Selecting among crystals of space group P-43m by median optical transition energy

Calculations with HSE06 in VASP 6.6.1 determine the median optical transition energy of 8 crystals of space group P-43m, one at a time, until one comes to 10.38 eV, within 0.10 eV.

Below is the band gap of each candidate, taken from earlier calculations.

```
candidate	band gap (eV)
Ca4H7F	2.169
Ca4H3F5	6.352
Mg3ZnSe4	3.198
ScB3N4	4.236
Sc3GaN4	3.294
Mg3ZnS4	4.095
CaHF	5.027
ScGa3N4	3.695
```

For crystals of space group P-43m, earlier results link the band gap to the median optical transition energy: where the band gap is larger, the median optical transition energy is mostly higher. The choice of candidates follows this.

First, Mg3ZnSe4 is calculated: 7.09 eV.

Too low, so the search moves to a larger band gap. CaHF, with 5.027 eV, gives 10.69 eV.

The target lies below this value, so ScB3N4, at a smaller band gap of 4.236 eV, is calculated next: 10.42 eV.

This is the crystal sought. The search took three runs.